Calculations with PBEsol in GPAW are used to search 15 crystals of space group I4/m that contain oxygen for one with a band gap of 0.87 eV, within 0.10 eV. Only one candidate is calculated at a time. The following values of the formation energy are available from earlier calculations.

```
candidate  formation energy (eV/atom)
HfRuPb2O6                       -1.78
Sr2TiRuO6                       -2.58
Sr2HfNbO6                       -3.14
ZrHfPb2O6                       -2.54
TiRuPb2O6                       -1.69
La2ScAlO6                       -3.47
LaLu2AlO6                       -2.91
Sr2NiTeO6                       -1.93
Sr2ZnTeO6                       -2.11
Ca2SnPbO6                       -1.99
Sr2LaNbO6                       -3.05
Ba2ZrPbO6                       -2.59
RuSnPb2O6                       -1.19
Zr4HfO10                        -3.51
Sr2PdTeO6                       -1.82
```

Among crystals of space group I4/m that contain oxygen, a higher formation energy has mostly been found to go with a smaller band gap. The choice of candidates is guided accordingly. The first candidate chosen is Zr4HfO10. Its band gap is calculated as 3.36 eV. As the result is too high, Sr2ZnTeO6 is taken next, its formation energy of -2.11 eV/atom being higher. The calculation gives 1.66 eV. If the last two results are joined by a straight line, the target corresponds to a formation energy of roughly -1.46 eV/atom. Among those not yet calculated, TiRuPb2O6 (-1.69 eV/atom) is nearest, and the result is 0.00 eV. A straight-line estimate gives a formation energy of approximately -1.91 eV/atom for the target. Of the candidates left, Sr2NiTeO6 lies nearest, at -1.93 eV/atom, and a value of 0.17 eV is found. The value lies below the target. A candidate with a lower formation energy is therefore needed, and Ca2SnPbO6, with -1.99 eV/atom, is calculated, giving 0.92 eV. This crystal is therefore the one sought, and the search is ended.